Worked exercise: from a list of 13 crystals of space group Amm2, identify one with a formation energy of -1.48 eV/atom, give or take 0.04 eV/atom. The calculations use PBEsol in GPAW 26.7.0 and are done one by one. From earlier calculations, the mean nearest-neighbour distance of each candidate is already known, as listed below.

| candidate | mean nearest-neighbour distance (Å) |
|---|---|
| CuSbS2 | 2.4572 |
| FeCo | 2.4156 |
| Co3Au3Sn2 | 2.5888 |
| ZrTiPb2S6 | 2.4147 |
| NaLi5S6 | 2.3737 |
| CoPd5Si2Ge | 2.3856 |
| Mg6SnP | 2.8196 |
| YScAlN3 | 2.1321 |
| Ga2In2Sb3As | 2.6192 |
| TiAl4Mo | 2.6625 |
| W2SiGe3 | 2.6507 |
| ZrZn2Cu4GeS8 | 2.2868 |
| Ca2AgSn | 3.0540 |

In earlier results for crystals of space group Amm2, those with a larger mean nearest-neighbour distance have mostly had a higher formation energy, so we choose candidates with this in mind.

1. The search opens with TiAl4Mo, which gives -0.30 eV/atom.
2. Since the value is too high, we choose YScAlN3, with a smaller mean nearest-neighbour distance of 2.1321 Å, and obtain -1.49 eV/atom.

This crystal is therefore the one we wanted, found after two runs.